## Dependence of the strain normal to the plane of Sc2AlBiO6 (R3) on biaxial strain in the (0001) plane

Calculations with PBEsol in VASP 6.6.1 are used to find the biaxial strain in the (0001) plane at which Sc2AlBiO6 (R3) has a strain normal to the plane of −1.877 %, within 0.200 %. Calculations can be carried out at -2, -1, +1 and +2 % and at no other settings.

The initial calculation is performed at −2 % and yields 1.950 %. The value obtained so far is too high. Since a crystal that is stretched in a plane usually gets thinner across it, −1 % was run next, and 0.972 % was obtained.

The last two runs, joined by a straight line, point to about +1.9 %. The nearest setting that can be used is +2 %, where −1.761 % is found. The target of −1.877 % is thereby met within the tolerance. No further runs are needed.

All runs described above are listed below in the order in which they were made.

| strain (%) | normal strain (%) |
|---|---|
| −2 | 1.950 |
| −1 | 0.972 |
| 2 | −1.761 |